The mean nearest-neighbour distance of Ti3Al2Cu (P2/m) was to be brought to 2.7287 Å, within 0.0020 Å, by choosing the biaxial strain in the (001) plane. Each run used PBE in VASP 6.6.1. Runs were possible only at -1, 0, +1 and +2 %.

At 0 %, the first run gave 2.7132 Å.

Too low, but one point did not fix the direction. A second run at -1 % gave 2.7285 Å.

The tolerance was met at this point, and the search for 2.7287 Å was complete.